Here the aim is to find, among 16 crystals of space group R3, one with a band gap of 2.2 eV, within 0.2 eV. The calculations use WC in FLEUR and cover one candidate at a time. The structures used here come from an earlier relaxation with PBEsol. For each candidate, the known mean atomic mass is listed below.

```
candidate   mean atomic mass (u)
Li2TaNbO6                     38
TiCd2SnO6                     49
Ru4Si3Ge                      70
MgZnGe2O6                     33
LaScIn2O6                     51
CaZn5O6                       39
La4Y2O9                       58
Y2ScAlO6                      35
CoNi3Sn4                      89
ScAl2InO6                     31
Mn3MoGe4                      69
Ga3InO6                       42
Co4Si3Ge                      49
MgCdGeSnO6                    42
MgCdSn2O6                     47
ScAlGaInO6                    35
```

Among crystals of space group R3, the mean atomic mass and the band gap mostly move in opposite directions. So a higher mean atomic mass points to a smaller band gap. This guides the next choice.

The search starts with CoNi3Sn4. It gives 0.0 eV. Since this is too low, Mn3MoGe4 is chosen next. Its mean atomic mass, 69 u, is lower. It gives 0.0 eV. This falls short of the target. The next crystal, MgCdSn2O6, has a lower mean atomic mass of 47 u. Its result is 1.7 eV. This lies below the target. A crystal with a lower mean atomic mass is tried next: Ga3InO6, at 42 u. The result is 2.1 eV. This crystal is the one sought. The search took four runs.